The density of Ac2ZnSn (Heusler) is to be brought to 8.088 g/cm³, with a tolerance of 0.006 g/cm³, by varying the biaxial strain in the (001) plane. All values are obtained from MACE-MPA-0 calculations in MACE. It is assumed that runs are possible at -1, -0.5, 0, +0.5 and +1 % and at no other settings.

The first run, at 0 %, gives 8.135 g/cm³.

The next setting is fixed by the observation that stretching a crystal usually lowers its density. As the present value is too high, the run is made at +1 %. It gives 8.076 g/cm³.

The results at 0 % and +1 % bracket the target. A run is therefore made at +0.5 %, between the two, and 8.107 g/cm³ is found.

The search is ended without success. Although 8.088 g/cm³ is bracketed by the results for +0.5 % and +1 %, both lie outside the tolerance. The best available setting is +1 %, with 8.076 g/cm³, while interpolation suggests that the target would be reached at about +0.81 %.

All runs described above are listed below in the order in which they were carried out.

| strain (%) | density (g/cm³) |
|---|---|
| 0 | 8.135 |
| 1 | 8.076 |
| 0.5 | 8.107 |